The target is a density of 3.38 g/cm³ for MgO (rock salt). A deviation of up to 0.01 g/cm³ is acceptable. We change the biaxial strain in the (001) plane and calculate with PBE in Quantum ESPRESSO 7.5. Keep in mind that only a few settings are available. They are 0, +1, +2 and +3 %.

Our starting point is 0 %. There the calculation gives 3.47 g/cm³. The current value is too high. Here the physics helps, since stretching a crystal usually lowers its density. The next setting is therefore +2 %. It gives 3.38 g/cm³. This value lies within the tolerance. The search ends after two runs.